Using UPET and PET-MAD-S 1.6, a series of runs was performed on Ti8N5 (P-4m2) to locate the biaxial strain in the (100) plane at which its strain normal to the plane equals 0.844 % within 0.080 %. Runs can be carried out at -1.5, -0.75, +0.75 and +1.5 % and at no other settings.

Starting at +1.5 %, the calculation returns −0.814 %. So far the value is too low. It is known that a crystal that is stretched in a plane usually gets thinner across it. The search therefore continues with −0.75 %, and the result is 0.384 %. According to a straight line through the last two values, the target should be met at roughly −1.61 %. The run at −1.5 %, the nearest setting available, gives 0.805 %. This value meets the target within the tolerance, and the search is therefore complete.

The table below lists each run described above, in the sequence in which it was performed.

```
strain (%)  normal strain (%)
1.5                    −0.814
−0.75                   0.384
−1.5                    0.805
```